Which biaxial strain in the (0001) plane brings the minimum direct gap of SrCeO3 (P3m1) to 1.888 eV, within 0.008 eV, was established by successive PBEsol calculations with FLEUR. All calculations start from geometries that had been relaxed with PBE. Calculations are available only at 0, +0.8, +1.6 and +2.4 %, so the search is confined to these settings.

A first run at 0 % produces 1.952 eV. With the first run placed at one end of the range of settings and its result too high, the remaining candidates all lay on one side, and the following run, at +1.6 %, gave 1.872 eV. With the target enclosed by the runs at 0 % and +1.6 %, the search continues at +0.8 %, where the value is 1.913 eV. Although the target of 1.888 eV lies between the values obtained at the neighbouring settings +0.8 % and +1.6 %, neither value is within the tolerance, so the search found no setting. The nearest result, 1.872 eV, belongs to +1.6 %, and interpolating along a straight line gives about +1.29 % as the point where the target would be reached.